For SiC (R3m), the question is which strain along [1-100] under uniaxial stress gives a band gap of 2.103 eV within 0.010 eV. Each run is a GFN1-xTB calculation in tblite 0.8.0. Structures used here come from an earlier relaxation with LDA. The entries for this crystal cover -3, -2, -1 and 0 % and no other settings.

A first calculation at 0 % yields 2.269 eV. Because the first run, at the end of the range, gave too high a value, all remaining candidates lie on one side. The next is −1 %, with a result of 2.192 eV.

Drawing a straight line through the last two runs puts the target near −2.2 %. The closest available setting is −2 %, which gives 2.106 eV. With this run the target of 2.103 eV is reached within the tolerance, after three runs in all.